## Matching a target work function within a set of films that contain aluminium

Among 15 films that contain aluminium, we look for one whose work function comes to 3.626 eV, with a tolerance of 0.050 eV. We compute the work function candidate by candidate, using r2SCAN in the unnamed code. Earlier calculations supply the mean nearest-neighbour distance for all candidates, and I list them here.

| candidate | crystal structure | film | mean nearest-neighbour distance (Å) |
|---|---|---|---|
| Al4Cu3Ir2(100) | – | 9 Å, Ir at the surface | 2.371 |
| TiTaAlC(11-20) | P-3m1 | 7.7 Å | 2.252 |
| Al3Cu2Ag(001) | – | 13 Å, Ag at the surface | 2.554 |
| Nb2Al3Cu(10-10) | P6_3/mmc | 13.3 Å | 2.604 |
| AlCuAg(100) | I4mm | 14.2 Å | 2.567 |
| Al3NiRu(110) | I4mm | 4.3 Å | 2.449 |
| Al2CoNi(001) | P2_1 | 13.7 Å | 2.367 |
| AlNi(110) | CsCl type | 16.2 Å | 2.452 |
| Al3Ni2(11-20) | P-3m1 | 8.0 Å | 2.397 |
| Al5CoRu4(101) | P4/mmm | 11.6 Å | 2.496 |
| AlCo(110) | CsCl type | 6.0 Å | 2.415 |
| Al3Cu(010) | C2/m | 5.6 Å | 2.587 |
| Ti3Al2Mo(10-10) | P-3m1 | 7.7 Å | 2.662 |
| Th4AlAu(101) | – | 9 Å, Au at the surface | 3.018 |
| Al4GaCo5(110) | P4/mmm | 6.0 Å | 2.413 |

To choose the next candidate, I rely on earlier results for films that contain aluminium: those with a larger mean nearest-neighbour distance mostly have a smaller work function. The search opens with Al3Ni2(11-20), which gives 4.802 eV. Since the last value is too high, the next candidate is Ti3Al2Mo(10-10), with a larger mean nearest-neighbour distance of 2.662 Å. We obtain 3.967 eV. Because the result is too high, we move to a larger mean nearest-neighbour distance and choose Th4AlAu(101) (3.018 Å). Its result is 3.194 eV. For the target of 3.626 eV, the rule and the results so far narrow the mean nearest-neighbour distance to the range between 2.662 Å and 3.018 Å. None of the remaining candidates lies in that range, so the search finds no crystal. Ti3Al2Mo(10-10)'s value of 3.967 eV is the closest I obtain.